We look for a crystal with an electron affinity of 4.361 eV, allowing 0.070 eV, among 15 sheets that contain sulfur. One candidate at a time is calculated with HSE06@PBE in GPAW. The crystal structures were relaxed beforehand with PBEsol, a different method from the one used for the values here. Previous calculations provide the band gap of each candidate. They are listed in the table below.

| candidate | band gap (eV) |
|---|---|
| Bi4Sb4Te4Se7S | 1.42 |
| TaHgSeS2 | 2.42 |
| MgAl2S4 | 3.18 |
| AlHS2 | 2.90 |
| BiSbTeS2 | 1.73 |
| BiSb3Te4SeS | 1.08 |
| Bi6Sb2Se11S | 1.23 |
| Ga3Tl3Se4S2 | 1.97 |
| In3Te2S | 2.49 |
| BiPS3 | 1.45 |
| TaNbSe2S2I4 | 2.15 |
| BiSb3Se2S4 | 1.26 |
| Sb2SeS2 | 1.41 |
| CaAl2S4 | 2.86 |
| BeAl2S4 | 2.77 |

For sheets that contain sulfur, previous results suggest a simple guide: where the band gap is larger, the electron affinity is mostly smaller. The candidates are picked with this in mind.

The search starts with Bi6Sb2Se11S, which gives 4.769 eV. Because this is too high, we try BiPS3, which has a larger band gap (1.45 eV), and obtain 4.563 eV. The last two points, on a straight line, reach the target at a band gap near 1.67 eV. The nearest candidate still untried is BiSbTeS2 (1.73 eV), which gives 4.569 eV. The result for BiSbTeS2 moved away from the target, against the rule of thumb, so the band gap is not all that counts. The search continues. Since the result lies above the target, we turn to a crystal with a larger band gap. This is Ga3Tl3Se4S2, at 1.97 eV, and it gives 4.331 eV. With this result the search is complete, and this is the crystal that was looked for.